Among 14 crystals that contain carbon, we look for a formation energy of −0.81 eV/atom, within 0.05 eV/atom. The formation energy of each candidate is calculated in turn, with PBEsol in the unnamed plane-wave code. Earlier calculations provide the mean nearest-neighbour distance for all candidates, listed here.

| candidate | mean nearest-neighbour distance (Å) |
|---|---|
| ZrHf3Al2C2 (P3m1) | 2.4371 |
| Ta2MoC3 (P-3m1) | 2.1977 |
| ZrNb2CN2 (Imm2) | 2.1973 |
| Zr2GaC (P6_3/mmc) | 2.4511 |
| BaMgC4 (Cmmm) | 1.6895 |
| Fe5NiC2 (C2) | 1.8759 |
| Si5C3 (Amm2) | 1.8271 |
| Ti2GaC (P6_3/mmc) | 2.2711 |
| MoC (WC type) | 2.1806 |
| Ta2VC3 (Immm) | 2.1542 |
| TiSiC (I-4m2) | 1.9362 |
| SiSnC2 (P3m1) | 1.9529 |
| Si4GeSn2C (Pm) | 2.2030 |
| TaW2CN2 (P-6m2) | 2.1871 |

For crystals that contain carbon, earlier results give a useful rule: the mean nearest-neighbour distance and the formation energy mostly move in opposite directions, so a larger mean nearest-neighbour distance points to a lower formation energy. We let this guide the search.

For TiSiC, our first candidate, the calculation gives −0.05 eV/atom.

Too high. We therefore choose Ti2GaC, with a larger mean nearest-neighbour distance of 2.2711 Å, and obtain −0.84 eV/atom.

This result agrees with −0.81 eV/atom within the tolerance, and the search ends with this crystal after two runs.